The search covers 10 crystals of space group P4mm that contain nitrogen and seeks a longitudinal speed of sound of 10.1 km/s, within 0.2 km/s. The longitudinal speed of sound of each candidate is calculated separately with PBEsol in the unnamed code.

The following table reports the volume per atom of each candidate from earlier calculations.

```
candidate  volume per atom (Å³)
Ti3VCN3                     9.2
Zr2Nb2CN                   14.8
TiVCN                       9.1
ZrTaNb2N4                  10.8
Hf2TaWN2                   14.0
Zr2TaWN2                   14.4
Ta2SeSN2                   13.1
Ti2TaWN2                   12.0
HfTi2MoN4                  10.0
HfTi3CN3                   10.1
```

For crystals of space group P4mm that contain nitrogen, earlier results indicate that the volume per atom and the longitudinal speed of sound mostly move in opposite directions: a larger volume per atom tends to accompany a smaller value of longitudinal speed of sound. The choice of candidates follows this. Starting with HfTi2MoN4, the longitudinal speed of sound is found to be 7.5 km/s. This result is too low, so the next candidate has a smaller volume per atom: TiVCN, with 9.1 Å³. It gives 10.0 km/s. This is the crystal that was looked for, and the search ends.